This search runs through 11 crystals with the fluorite structure one by one. It stops at a maximum zone-centre phonon frequency without LO shift of 366.6 cm⁻¹, within 10.0 cm⁻¹. All calculations use revPBE in GPAW. Each candidate has a mean nearest-neighbour distance from earlier calculations. These are listed below.

```
candidate,mean nearest-neighbour distance (Å)
BaF2,2.7500
SrF2,2.5716
CaF2,2.4186
HfO2,2.2171
CeO2,2.3816
RuSi2,2.4713
VO2,2.0749
CoSi2,2.3359
ZrO2,2.2196
SnO2,2.2330
CdF2,2.3973
```

Earlier results for crystals with the fluorite structure show a trend. Those with a larger mean nearest-neighbour distance mostly have a lower maximum zone-centre phonon frequency without LO shift. This guides the choice.

The search starts with CaF2. The result is 293.3 cm⁻¹.

The result is too low. Next is CoSi2, with a smaller mean nearest-neighbour distance (2.3359 Å). It gives 327.9 cm⁻¹.

Fitting a straight line to the last two points gives a mean nearest-neighbour distance of about 2.2434 Å. SnO2, at 2.2330 Å, is the nearest match left. It yields 501.6 cm⁻¹.

The target of 366.6 cm⁻¹ was not reached. The results point to a mean nearest-neighbour distance between 2.2330 Å and 2.3359 Å for the wanted crystal. This follows from the rule that guided the search. No untried candidate has a mean nearest-neighbour distance in that window. The best result was 327.9 cm⁻¹, for CoSi2.